Matching a wanted elastic constant C13 across crystals of three elements

Goal: an elastic constant C13 of 53.9 GPa, within 4.0 GPa, among 12 crystals of three elements. Candidates are calculated singly with rigid-ion Morse in LAMMPS 22 Jul 2025.

Earlier calculations give the volume per atom of each candidate:

```
candidate  structure  volume per atom (Å³)
Ba3Zr2O7      I4/mmm                  16.1
GeSnO4       P-42_1m                  10.6
Mg3Zn4O7         R3m                  11.8
Ba3Sn2O7      I4/mmm                  15.4
Ba4SrO5         I4/m                  20.0
CaZn5O6        P-4m2                  12.6
MgSc2O4          R3m                  12.5
Mg4MnO5         R-3m                   9.8
Zr2GeO6        P-3m1                  10.4
ZnCoO2          P3m1                  11.8
MgCoO2          R-3m                   9.5
Zn2Ni3O5        R-3m                   9.1
```

The choice of candidate rests on a trend from earlier results for crystals of three elements. Those with a larger volume per atom mostly show a lower elastic constant C13.

1. The first candidate is GeSnO4, with an elastic constant C13 of 147.5 GPa.
2. The result is too high. With a larger volume per atom of 16.1 Å³, Ba3Zr2O7 is next and gives 55.4 GPa.

That meets the tolerance. The search ends here after two runs.